We look among 15 crystals that contain niobium for one whose bulk modulus is 206.7 GPa, to within 9.0 GPa. Each candidate is calculated separately with PET-OMat-S in UPET.

For every candidate, the volume per atom is available from earlier calculations. They are listed below.

```
candidate,structure,volume per atom (Å³)
HfNb2WN4,P2/m,11.017
Ti2NbCN2,P3m1,10.285
Hf2NbVO8,Cmm2,12.196
Ta2Nb2MoC5,Imm2,11.164
HfNbSi4,Amm2,15.730
TaNb4C5,Amm2,11.725
Ti2TaNbSi2Ge2,Pmm2,16.006
HfNbAlC,P-3m1,15.754
Nb2V2Si4As3P,I4mm,15.196
TiNb3C2N2,P-6m2,10.843
Ta2NbVN4,Pmm2,10.460
KNaNbSe2,P3m1,27.380
Hf3NbFe8,P3m1,13.716
NbMoN2,Pmm2,10.612
Ta2Nb2Sb3As4P,Cm,19.864
```

Among crystals that contain niobium, a larger volume per atom has mostly gone with a lower bulk modulus in earlier results, so the search uses that. The first run, for Ta2Nb2MoC5, gives 301.3 GPa. Too high. So next a crystal with a larger volume per atom: HfNbAlC, whose volume per atom is 15.754 Å³. It gives 143.9 GPa. On a straight line through the last two points, the target needs a volume per atom of roughly 13.923 Å³. Nearest among those left: Hf3NbFe8, at 13.716 Å³. It gives 111.5 GPa. Hf3NbFe8 went the wrong way, against the rule of thumb. The volume per atom does not decide everything. We continue. Since that is too low, we pick a crystal with a smaller volume per atom, namely TaNb4C5 at 11.725 Å³. It gives 266.4 GPa. A straight line through the last two results puts the target at a volume per atom of about 12.492 Å³. Of the candidates left, Hf2NbVO8 comes nearest, at 12.196 Å³, and gives 201.1 GPa. This is the crystal that was sought, with a value matching 206.7 GPa.